Picking a crystal by its minimum direct gap from crystals that contain nitrogen

The question is which of 12 crystals that contain nitrogen has a minimum direct gap of 2.225 eV, to within 0.060 eV. To answer it, we calculate the minimum direct gap candidate by candidate, using r2SCAN+D3(BJ) in the unnamed code. Before these calculations, the crystal structures had been relaxed with a different method, PBE.

The table below lists the mean atomic mass of each candidate, which we already know.

```
candidate	mean atomic mass (u)
Sc2AlInN4 (Cm)	36
ScGaN2 (C2)	36
Y2ScInN4 (I-4m2)	49
YScN2 (C2)	40
ScInN2 (C2)	47
V3Bi3N8 (Pm)	64
Ga3InN4 (Cm)	48
GaIn2N3 (Cm)	57
ScAlN2 (C2)	25
AlGa2N3 (R3)	35
YAlGa2N4 (Pm)	39
AlGaIn2N4 (P3m1)	48
```

Here is a helpful pattern from earlier results: among crystals that contain nitrogen, the minimum direct gap mostly falls as the mean atomic mass rises. So we let the mean atomic mass guide our choice.

1. We begin with ScAlN2, and the result is 2.391 eV.
2. Too high. So we look for a higher mean atomic mass and choose AlGa2N3, at 35 u. Its result is 2.870 eV.
3. This time the rule of thumb did not work: the result for AlGa2N3 moved away from the target. Other things besides the mean atomic mass matter, and the search goes on. Since the result is too high, the next candidate should have a higher mean atomic mass. We take ScInN2 (47 u) and get 2.244 eV.

That is the crystal we wanted. The search ends here.